Task: find the pressure at which BaAl2SnO6 (R32) has a volume per atom of 11.37 Å³ ± 0.02 Å³, using PBE in VASP. Runs can be done only at 0, 1.5, 3, 4.5 and 6 GPa.

The first run, at 4.5 GPa, gives 11.14 Å³.

So far the result is too low, and pressure lowers the volume per atom. The search therefore moves to 3 GPa and obtains 11.25 Å³.

From a straight line through the last two points, the target lies at about 1.4 GPa. At 1.5 GPa, the nearest available setting, the run gives 11.36 Å³.

That meets the target 11.37 Å³ within the tolerance. Search complete after three runs.